The target is a shear modulus of 79.1 GPa, within 2.0 GPa, among 9 crystals that contain scandium. Calculations with PET-OMAD-S in UPET were done for one candidate at a time.

For each of the candidates, the mean nearest-neighbour distance is known from previous calculations. These values are given below.

| candidate | mean nearest-neighbour distance (Å) |
|---|---|
| Y2Sc2InN5 (C2/m) | 2.27 |
| NaLiSc2Se4 (P4/mmm) | 2.67 |
| ScInNi2 (Heusler) | 2.68 |
| ScIn2N3 (P3m1) | 2.12 |
| LaSc2N3 (P-3m1) | 2.32 |
| YSc2GaN4 (R3m) | 2.23 |
| ScCd (CsCl type) | 3.02 |
| YSc2Ga2N5 (R3m) | 2.21 |
| NaSc2HgTe4 (P4/mmm) | 2.98 |

In earlier results for crystals that contain scandium, the mean nearest-neighbour distance and the shear modulus mostly move in opposite directions, with a larger mean nearest-neighbour distance going with a lower shear modulus, and this guided the choice.

For the first candidate, NaSc2HgTe4, the shear modulus is 22.5 GPa. Since the result is too low, I moved to LaSc2N3, whose mean nearest-neighbour distance is smaller at 2.32 Å, and this gives 77.3 GPa. This lies close enough to the target of 79.1 GPa, so the search ended with this crystal after two runs.